Screening crystals of space group P3m1 that contain sulfur by density

Goal: a density of 5.983 g/cm³, within 0.100 g/cm³, among 10 crystals of space group P3m1 that contain sulfur. The density comes from LDA calculations in GPAW 26.7.0, one candidate at a time. The following table gives the known mean atomic mass for every candidate.

```
candidate,mean atomic mass (u)
W2MoS6,72.89
Ga4TeSe2S,74.56
Mo2Te2SeS,93.02
Zn2BeS3,39.33
NbVTeS3,61.27
Al4SeS3,35.38
Zn3CdSeS3,60.46
Cd4SeS3,78.10
ZnHgS2,82.52
MgSnPbS3,74.40
```

The choice is guided by earlier results for crystals of space group P3m1 that contain sulfur. In these, crystals with a higher mean atomic mass mostly also have a higher density.

I start with Ga4TeSe2S, which gives 5.153 g/cm³. Since the value is too low, a higher mean atomic mass is needed. ZnHgS2 has 82.52 u and gives 6.408 g/cm³. A straight line through the last two results puts the target at a mean atomic mass of about 79.82 u. Of those left, Cd4SeS3 comes nearest (78.10 u). It gives 5.289 g/cm³. Summary after three runs: the search found no crystal. With 5.983 g/cm³ as the target, the search rule and the results in hand place the wanted mean atomic mass between 78.10 u and 82.52 u, and no remaining candidate has a value there. The closest result was 6.408 g/cm³, for ZnHgS2.